# Search over share of In replaced by Sc for the volume per atom of NaInS2 (R-3m)

Goal: find the share of In replaced by Sc at which the volume per atom of NaInS2 (R-3m) reaches 19.86 Å³, within 0.08 Å³. Calculations with PET-OMAD-S in UPET. Only 0, 33.3, 66.7 and 100 % are open for calculation.

The first calculation, at 0 %, returns 20.77 Å³. Too high on the first run, which already used an extreme setting. The search can only continue on the opposite side. 33.3 % gives 20.45 Å³. A straight line through the last two runs reaches the target near 95 %. Nearest available setting 100 % gives 19.66 Å³. The target lies between the results at 33.3 % and 100 %. Next run at 66.7 %: 20.08 Å³. The search ends without a match. The target of 19.86 Å³ falls between the results for 66.7 % and 100 %, two neighbouring settings, and both miss the tolerance. 100 % comes closest, with 19.66 Å³. Linear interpolation puts the target near 84 %.

All runs described above are listed below in the order they were made.

| share replaced (%) | volume per atom (Å³) |
|---|---|
| 0 | 20.77 |
| 33.3 | 20.45 |
| 100 | 19.66 |
| 66.7 | 20.08 |